This section finds the pressure that gives Ga3In2P5 (R3m) a maximum zone-centre phonon frequency without LO shift of 398.37 cm⁻¹. The tolerance is 2.00 cm⁻¹. PET-OMAD-S calculations in UPET are used. The available settings are 0, 2, 4 and 6 GPa. No other settings can be run.

A first calculation at 4 GPa yields 388.50 cm⁻¹. This is too low. One run does not show which way to go, so a second run is made at 0 GPa. It gives 365.00 cm⁻¹.

From a straight line through the last two points, the target lies at about 5.7 GPa. The run at 6 GPa gives 399.11 cm⁻¹. The result meets the target of 398.37 cm⁻¹ within the tolerance. The search ends after three runs.